Goal: a volume per atom of 10.6 Å³ for BAsO4 (I-4), within 0.1 Å³, set by pressure. All runs are PBEsol calculations in VASP 6.6.1. Permitted settings for the runs are 0, 2.5, 5 and 10 GPa. Intermediate values are not available.

At 0 GPa, the result is 11.6 Å³.

The value is too high. Since pressure lowers the volume per atom, the next run uses 2.5 GPa, which gives 11.1 Å³.

A linear estimate from the last two runs puts the target at about 5.0 GPa. The run at 5 GPa, the closest setting, gives 10.6 Å³.

The target is met within the tolerance, which ends the search.